### Identification of a crystal with the required shear modulus among crystals that contain oxygen

The search covers 14 crystals that contain oxygen, with a target shear modulus of 76.3 GPa and a tolerance of 2.0 GPa. Calculations are made with MACE-MPA-0 in MACE 0.3.16, one candidate at a time. The formation energy of each candidate is known from earlier calculations and is listed below.

| candidate | structure | formation energy (eV/atom) |
|---|---|---|
| Sc5Ga3O12 | R3 | -3.0136 |
| Zr2TiNbO8 | C2/m | -3.1606 |
| BaSrZr2O6 | Pmm2 | -3.3678 |
| MgCdO2 | Pm | -1.9107 |
| Zn3CdO4 | Cm | -1.4380 |
| SiPbB2O6 | R-3 | -2.3942 |
| Ca4SbPO | I4mm | -1.6923 |
| Si2CSO | Cc | -0.8725 |
| Zr6CO | P312 | -0.9249 |
| Li8ZrSnO8 | Amm2 | -2.2379 |
| Mg2Sb3AsO12 | Cmm2 | -1.8586 |
| MgPtO2 | R-3m | -1.6153 |
| MgZrO3 | R-3 | -3.2052 |
| YTiSO6 | P312 | -2.3432 |

Among crystals that contain oxygen, a higher formation energy has mostly been found together with a lower shear modulus in earlier calculations, and the search is guided accordingly.

1. A shear modulus of 57.9 GPa is obtained for MgPtO2, the first candidate.
2. Since the value is too low, YTiSO6 is calculated next for its lower formation energy of -2.3432 eV/atom. The result is 65.4 GPa.
3. This is too low, so a crystal with a lower formation energy is taken next: Sc5Ga3O12, with -3.0136 eV/atom. It gives 75.3 GPa.

This crystal is therefore the one that was sought, and the search ends.